The task is to find, among 10 crystals of three elements, a crystal whose formation energy is −1.095 eV/atom, to within 0.090 eV/atom. Each candidate is calculated in turn with MACE-MPA-0+D3(BJ) in MACE 0.3.16. The table below lists the volume per atom of each candidate, taken from earlier calculations.

| candidate | structure | volume per atom (Å³) |
|---|---|---|
| In4SbP3 | P-43m | 28.0 |
| Zn5Te3Se2 | Cm | 26.1 |
| Al5InSb6 | P31m | 29.8 |
| CaMg2As2 | P-3m1 | 22.7 |
| CsClO3 | R3m | 20.4 |
| ZrPtS4 | P2/m | 20.3 |
| Mg2Ge3O8 | C2/m | 10.5 |
| ZrTi3S8 | Cmmm | 19.8 |
| Si3GeO8 | Immm | 8.3 |
| YAl4N5 | Immm | 9.7 |

Since earlier results for crystals of three elements show that a larger volume per atom mostly goes with a higher formation energy, we can use the volume per atom to guide the choice.

We begin with Mg2Ge3O8. Its formation energy comes out as −2.242 eV/atom. As the value falls short of the target, a crystal with a larger volume per atom is chosen next. This is CsClO3, at 20.4 Å³, and the result is −1.040 eV/atom. This matches the target within the tolerance, so this crystal is the one we were looking for.